This search examines 13 crystals that contain mercury for a Young's modulus of 61.25 GPa, with a tolerance of 2.00 GPa. Each candidate is calculated individually with Stillinger-Weber, using LAMMPS 22 Jul 2025.

The candidates and their volume per atom, as known from earlier calculations, are given in the table below.

| candidate | volume per atom (Å³) |
|---|---|
| Cd3HgSeS3 (Pm) | 25.6 |
| Cd3HgTe2SeS (Cm) | 29.9 |
| ZnHgSe2 (R3m) | 25.3 |
| Hg5Se2S3 (Cm) | 26.3 |
| Cd4HgS5 (Cm) | 24.9 |
| Zn4HgSe2S3 (R3m) | 22.0 |
| Hg6SeS5 (P3m1) | 25.6 |
| CdHg2Te2Se (P3m1) | 31.9 |
| Zn5CdHg2Se8 (Pm) | 24.6 |
| Cd2Hg2Te3Se (Pm) | 32.3 |
| Zn4Hg5Te6S3 (P1) | 28.1 |
| Cd2Hg2Te3Se (P3m1) | 32.4 |
| Zn7HgSe4S4 (Pm) | 22.1 |

Since earlier results for crystals that contain mercury show a lower Young's modulus mostly where the volume per atom is larger, the candidates are chosen with this in view.

Starting with Zn4HgSe2S3, one obtains a Young's modulus of 74.79 GPa.

As the result exceeds the target, the next candidate should have a larger volume per atom. ZnHgSe2, at 25.3 Å³, is chosen and yields 59.75 GPa.

This crystal therefore meets the target of 61.25 GPa, and the search concludes after two runs.